The goal is a density of 4.633 g/cm³ for Ge2CO2 (I-4m2), within 0.100 g/cm³. We vary the share of Ge replaced by Si and calculate each setting with PBE+D3(BJ) in VASP. The workflow accepts only 0, 25, 50, 75 and 100 % as settings, so the answer has to come from this list.

Our first run uses 50 % and returns 4.214 g/cm³.

The result falls short, and a single run does not tell us which way to move. A run at 75 % gives 3.668 g/cm³.

A straight line through the last two runs reaches the target at about 31 %. The nearest available setting is 25 %, which gives 4.700 g/cm³.

The result falls within the tolerance, and we stop after three runs.

The table gives the full list of runs in the order in which they were made.

```
share replaced (%)	density (g/cm³)
50	4.214
75	3.668
25	4.700
```